Which biaxial strain in the (001) plane gives TiMoN2 (Imm2) a mean nearest-neighbour distance of 2.1114 Å, to within 0.0020 Å? This is determined by calculations with PBEsol in Quantum ESPRESSO. No settings other than -2.4, -1.6, -0.8 and 0 % can be run.

Starting at 0 % gives 2.1368 Å. The result so far is too high, and stretching a crystal usually moves its atoms apart. This points to -0.8 %. Result: 2.1244 Å. A linear estimate from the last two runs puts the target near -1.64 %. The next run is at -1.6 %, the closest setting available, and gives 2.1122 Å. That meets the target of 2.1114 Å. Search complete.